## A search through crystals of space group F-43m for a wanted value of effective hole mass

Among 8 crystals of space group F-43m, one with an effective hole mass of 1.345 mₑ, within 0.040 mₑ, is to be found. Candidates are calculated one by one with LDA in SIESTA.

The table below lists the band gap for each candidate, taken from earlier calculations.

```
candidate   band gap (eV)
KBaZrNbO6             2.2
MgTiGaIr              1.0
BaCaScTaO6            3.0
Ag8SO3                0.4
Mg4HfSiO8             4.4
Ag8S3O                1.3
SrTiGaIr              0.4
TiZnGaIr              0.4
```

Among crystals of space group F-43m, a larger band gap mostly goes with a larger effective hole mass, according to earlier results. This helps us choose the next candidate.

A calculation for TiZnGaIr comes first and yields 0.511 mₑ.

The value falls short, which points to a crystal with a larger band gap. For KBaZrNbO6 (band gap 2.2 eV) the calculation yields 1.322 mₑ.

Since this crystal meets the target, the search is finished after two runs.